Here we have 12 point defects in crystals that contain cobalt, and we want the one whose substitution energy is -0.53 eV, within 0.10 eV. We'll compute substitution energy candidate by candidate with r2SCAN in the unnamed code. The table below collects the change in volume per atom of the candidates, as found in earlier calculations.

| candidate | crystal structure | defect | change in volume (%) |
|---|---|---|---|
| Co3Ni2Si10 | C2/m | Fe-doped, cell of 30 atoms | -0.02 |
| Hf4Co7Ge6 | Im-3m | Ni-doped, cell of 34 atoms | 0.44 |
| CoPtO2 | R-3m | Li-doped, cell of 28 atoms | -0.88 |
| Ti4Co7Ge6 | Im-3m | As-doped, cell of 34 atoms | 0.07 |
| FeCo2Si | Heusler | Sb-doped, cell of 32 atoms | 2.98 |
| MnCo2Si | Heusler | Ga-doped, cell of 32 atoms | 0.51 |
| TaAlCo2 | Heusler | Pb-doped, cell of 32 atoms | 2.13 |
| Co | hcp | Al-doped, cell of 36 atoms | 1.04 |
| Al2GaCo3 | P4/mmm | Cu-doped, cell of 24 atoms | -0.58 |
| Li4Co3OF8 | Cm | Mn-doped, cell of 48 atoms | 0.02 |
| FeCo2Ge | Heusler | Si-doped, cell of 32 atoms | -0.64 |
| CoSi | CsCl type | Mn-doped, cell of 32 atoms | -0.46 |

For point defects in crystals that contain cobalt, a larger change in volume per atom has mostly gone with a higher substitution energy in earlier results, so that's a useful guide here. The first candidate is Ni-doped Hf4Co7Ge6, which gives 0.03 eV. The value being too high, the search turns to Fe-doped Co3Ni2Si10, which has a smaller change in volume per atom (-0.02 %). Its calculated value is 1.00 eV. So Fe-doped Co3Ni2Si10 took us further from the target, even though change in volume per atom said otherwise. Change in volume per atom is only a rough guide, and the search continues. Since the result is above the target, we pick Li-doped CoPtO2 with its smaller change in volume per atom of -0.88 %. That gives -0.60 eV. So the search stops here: this crystal is the one, found after three runs.